The aim is to find the biaxial strain in the (100) plane at which VCoSi (Pnma) has a density of states near the Fermi level of 0.72 states/eV per atom, within 0.01 states/eV per atom. The runs were made with PBE in GPAW 26.7.0. Only the settings -3, -2, -1 and 0 % are available for runs.

The search starts at 0 %, with a result of 0.80 states/eV per atom. The first run used a setting at one end of the available range, and its result was too high. Only settings on one side of it remain, so the next run uses -2 %, which gives 0.72 states/eV per atom. Since this falls within the tolerance, the search is complete after two runs.